Among 11 crystals of four elements, one with an effective hole mass of 0.319 mₑ within 0.040 mₑ is sought. PBE calculations in VASP 6.6.1 treat one candidate at a time. The geometries were relaxed with PBEsol prior to these calculations. For each candidate, the minimum direct gap is known from earlier calculations:

| candidate | structure | minimum direct gap (eV) |
|---|---|---|
| MgZnCd2O4 | Amm2 | 0.46 |
| PtSn3SeS7 | R3m | 0.79 |
| YSc2In2N5 | R-3m | 1.83 |
| ZrTiSn2O6 | R3m | 2.25 |
| NaLiTa2O6 | R32 | 3.11 |
| YSc2AlN4 | I-4m2 | 0.40 |
| HfTiPb2O6 | P4/mmm | 1.66 |
| BaZrGa2O6 | P4/mmm | 2.25 |
| Si2GeSnO8 | Pm | 2.37 |
| HfSnPb2O6 | Pmm2 | 2.52 |
| Zn2Cd3Se2S3 | R3m | 1.18 |

In earlier results for crystals of four elements, those whose minimum direct gap is larger mostly have a larger effective hole mass. The selection follows this rule, restricted to crystals of four elements. Si2GeSnO8 comes first and gives 1.415 mₑ. Too high: the search moves to a smaller minimum direct gap, choosing PtSn3SeS7 (0.79 eV). The result is 0.852 mₑ. Above target, so a smaller minimum direct gap is needed. YSc2AlN4, at 0.40 eV, gives 0.336 mₑ. The value lies within the tolerance, so this crystal is the answer to the search.